Among 8 crystals of space group R3m that contain sulfur, one with a mean nearest-neighbour distance of 2.340 Å within 0.020 Å is sought. Each candidate is calculated separately using LDA in SIESTA.

The following table gives the known mean atomic mass of every candidate.

| candidate | mean atomic mass (u) |
|---|---|
| MgCdTeS | 74.09 |
| Cd2SnPb2S5 | 91.82 |
| ZnAlPS | 38.85 |
| Hg2SnPb2S5 | 109.46 |
| BiSbTe2S | 123.60 |
| Hg5Se2S3 | 125.71 |
| GeBi2Te2S2 | 115.70 |
| Zn2SnPb2S5 | 82.42 |

Earlier results for crystals of space group R3m that contain sulfur show that those with a higher mean atomic mass mostly have a larger mean nearest-neighbour distance. This was used to guide the choice.

For the first candidate, GeBi2Te2S2, the result is 2.837 Å.

Because the result is too high, ZnAlPS is calculated next, as its mean atomic mass of 38.85 u is lower. It gives 2.312 Å.

The value is below the target, and MgCdTeS, with a higher mean atomic mass of 74.09 u, is tried next. It gives 2.534 Å.

Based on the results and the rule used to guide the search, the crystal sought should have a mean atomic mass between 38.85 u and 74.09 u. None of the remaining candidates falls within these limits, so the search was stopped. The nearest value came from ZnAlPS (2.312 Å).